Which of 12 crystals that contain nitrogen has a band gap of 2.5 eV, within 0.1 eV? Candidates are calculated one at a time with revPBE using GPAW 26.7.0. The structures used here come from an earlier relaxation with PBEsol. Below is the mean atomic mass of each candidate, known before the search.

| candidate | structure | mean atomic mass (u) |
|---|---|---|
| WMo3N4 | P-6m2 | 66 |
| ZrGePb2N4 | Cm | 79 |
| HfNb4N5 | Immm | 62 |
| ScAl2GaN4 | P-42m | 28 |
| AlIn3N4 | Pm | 53 |
| TiGeN2O | Cc | 33 |
| Hf3Si3N8 | C2 | 52 |
| AlGa2N3 | Imm2 | 35 |
| SnH5CN2Cl3 | Amm2 | 23 |
| AlN | zinc blende | 20 |
| Si4GeSnN8 | Pm | 30 |
| Sr2TaGaN4 | P4mm | 60 |

Among crystals that contain nitrogen, a higher mean atomic mass usually goes with a smaller band gap. The search uses this to pick the next candidate. The first crystal tried is Si4GeSnN8, with a band gap of 2.8 eV. This lies above the target. Next is AlGa2N3, whose mean atomic mass is higher, at 35 u. Its result is 2.6 eV. This crystal meets the target. No further candidates were checked.